**Screening point defects in crystals that contain zirconium for a crystal with a given change in volume per atom**

We screen 10 point defects in crystals that contain zirconium for a change in volume per atom of -2.042 %, allowing 0.200 %, with sequential PBE+D3(BJ) calculations in VASP. For each candidate, the distance to the site's neighbours is known from earlier calculations, as the following table shows.

```
candidate   crystal structure                                         defect  mean distance to neighbours (Å)
ZrWS4                   P-6m2                      V-doped, cell of 24 atoms                            2.375
ZrS2                CdI2 type                     Br-doped, cell of 27 atoms                            2.802
ZrHf2TeSe5               P3m1                      I-doped, cell of 36 atoms                            2.925
ZrHfTeS3                 P3m1                      V-doped, cell of 24 atoms                            2.434
ZrWSe2S2                 P3m1                                       12.5% Cl                            2.617
ZrSnSe2S2                P2/m  25% Cl, +3% biaxial strain in the (100) plane                            2.785
ZrPdWS6                    Cm                     Se-doped, cell of 27 atoms                            2.625
ZrHfSeS3                 P3m1                     Cl-doped, cell of 24 atoms                            2.659
ZrBr3                P6_3/mcm                     Ti-doped, cell of 24 atoms                            2.620
ZrSn4Se2S8               P3m1                                       8.33% Bi                            2.782
```

We select candidates using earlier results for point defects in crystals that contain zirconium, in which a larger distance to the site's neighbours mostly accompanies a larger change in volume per atom. The first candidate is ZrSn4Se2S8 with 8.33% Bi, whose change in volume per atom comes out at 0.902 %. This is too high, so we turn to a crystal with a smaller distance to the site's neighbours: V-doped ZrHfTeS3, with a distance to the site's neighbours of 2.434 Å, gives -3.212 %. To bring the value up, we move to ZrWSe2S2 with 12.5% Cl, which has a larger distance to the site's neighbours (2.617 Å). Its result is 0.052 %. After three runs, we close the search without a suitable crystal. To meet the target of -2.042 %, the crystal needs a distance to the site's neighbours between 2.434 Å and 2.617 Å according to the data and the search rule. No remaining candidate falls in this interval, and V-doped ZrHfTeS3 comes closest at -3.212 %.